Which of the crystals of space group R-3m has the wanted formation energy

Among 13 crystals of space group R-3m, one with a formation energy of −3.15 eV/atom is sought, within 0.10 eV/atom. The formation energy comes from r2SCAN runs in VASP 6.6.1, one candidate after the other. Earlier calculations give the mean nearest-neighbour distance of each candidate:

| candidate | mean nearest-neighbour distance (Å) |
|---|---|
| KBiTe2 | 3.2626 |
| KBiF4 | 2.3777 |
| LiBiTe2 | 3.0775 |
| CoMoSi4 | 2.3286 |
| ScAgF4 | 2.1530 |
| NaBiTe2 | 3.1821 |
| V5CN4 | 2.0427 |
| GaCuTe2 | 2.7980 |
| CuBiCl4 | 2.4221 |
| NaPt2S3 | 2.4557 |
| KInO2 | 2.2677 |
| ZrHf | 3.1821 |
| ScSiO | 2.1975 |

For crystals of space group R-3m, earlier results link a larger mean nearest-neighbour distance to a higher formation energy in most cases, which helps pick the next candidate.

First: GaCuTe2. Result: −0.11 eV/atom.

Since the value is too high, ScAgF4 is tried next for its smaller mean nearest-neighbour distance of 2.1530 Å. It gives −3.19 eV/atom.

A match. Search finished after two runs.